For SiO2 (P3_121), we look for the share of Si replaced by C at which the volume per atom equals 7.694 Å³ within a tolerance of 0.300 Å³. The answer is found by running PBEsol calculations in VASP 6.6.1 at several settings. Because runs are possible only at 0, 33.3, 66.7 and 100 %, any setting outside this list lies beyond what the data set can address.

The search begins at 100 %, where the result is 7.171 Å³. The search began at one end of the settings, where the result turned out too low. Only one direction was left open after that, and the following run, at 33.3 %, gave 10.367 Å³.

With the target enclosed by the runs at 33.3 % and 100 %, the search continues at 66.7 %, a setting between them, where the result is 8.598 Å³. No available setting gives a result within the tolerance of the target. The two neighbouring settings 66.7 % and 100 % bracket 7.694 Å³, and the closer of them, 100 %, gives 7.171 Å³. A straight line between their results would reach the target at about 88 %.